A search was made for the pressure at which the density of Li2S (antifluorite) equals 2.007 g/cm³ to within 0.030 g/cm³, using PBEsol as implemented in VASP. Only the settings 0, 5, 10, 15 and 20 GPa can be examined, as the runs are restricted to these values.

At 0 GPa, the initial run yields 1.688 g/cm³. It is known that pressure raises the density. As the result so far was too low, the search continued with 10 GPa, yielding 1.999 g/cm³. This lies within the tolerance, and the search ended there.